### Searching crystals that contain osmium for a desired formation energy

The question here is which of 10 crystals that contain osmium has a formation energy of -0.45 eV/atom to within 0.08 eV/atom. We calculate the formation energy candidate by candidate with MACE-MPA-0, using MACE. The mean nearest-neighbour distance of each candidate is known from earlier calculations and is listed below.

| candidate | structure | mean nearest-neighbour distance (Å) |
|---|---|---|
| Os3Ge | P6_3/mmc | 2.68 |
| CaOsS3 | cubic perovskite | 2.55 |
| Na2NbOsO6 | R-3 | 2.06 |
| Sr2TiOsS6 | I4/m | 2.53 |
| NaCa2OsO6 | Fm-3m | 2.10 |
| Pt4Os | R-3m | 2.74 |
| Ca2LiOsO6 | Fm-3m | 2.07 |
| Zr2CuOs | P4/mmm | 2.84 |
| OsSe2 | rutile | 2.46 |
| LiMgOs2O6 | R32 | 1.95 |

In earlier results for crystals that contain osmium, candidates with a larger mean nearest-neighbour distance mostly also had a higher formation energy, so we let the mean nearest-neighbour distance steer the search. The first candidate is Pt4Os, with a formation energy of 0.04 eV/atom. The value lies above the target, so we move to CaOsS3, whose smaller mean nearest-neighbour distance of 2.55 Å should help. It gives -0.40 eV/atom. This is close enough to -0.45 eV/atom to satisfy the tolerance, and we take this crystal as the result.